This search looked for a crystal among 8 films with (100) faces that contain ruthenium whose work function was 4.26 eV to within 0.02 eV. Each candidate was calculated separately with PBE in Quantum ESPRESSO.

Earlier calculations had already given mean nearest-neighbour distance for every candidate. These values are listed below.

```
candidate       crystal structure    film  mean nearest-neighbour distance (Å)
RbRuMoAs2(100)              I-4m2   3.9 Å                                 2.68
Ta4NiRu(100)                 I422   6.3 Å                                 2.56
RuMoN2(100)                  Pnnm   4.9 Å                                 2.07
Fe2Ru(100)                   Fmmm   7.2 Å                                 2.42
Al4CuRu(100)                 I422   6.0 Å                                 2.51
RuWN(100)                  P4/nmm   7.1 Å                                 2.20
Ru2SiGe(100)                 P2_1  14.4 Å                                 2.44
RuCS(100)                  Pmn2_1   4.3 Å                                 1.84
```

The choice was guided by earlier results for films with (100) faces that contain ruthenium: in most of them, a larger mean nearest-neighbour distance came with a smaller work function.

Ru2SiGe(100) was calculated first and gave 4.56 eV. Being too high, the value called for a crystal with a larger mean nearest-neighbour distance. RbRuMoAs2(100), at 2.68 Å, was chosen and gave 4.07 eV. A straight line through the last two results put the target at a mean nearest-neighbour distance of about 2.59 Å. Of the remaining candidates, Ta4NiRu(100) came nearest, with 2.56 Å, and it gave 3.92 eV. Ta4NiRu(100) went against the expected trend, moving the result away from the target. Since mean nearest-neighbour distance did not account for this alone, the search continued. To bring the value up toward the target, Al4CuRu(100) was taken next for its smaller mean nearest-neighbour distance of 2.51 Å. The result was 4.27 eV. With a result within the tolerance around the target of 4.26 eV, this crystal was taken as the match after four runs.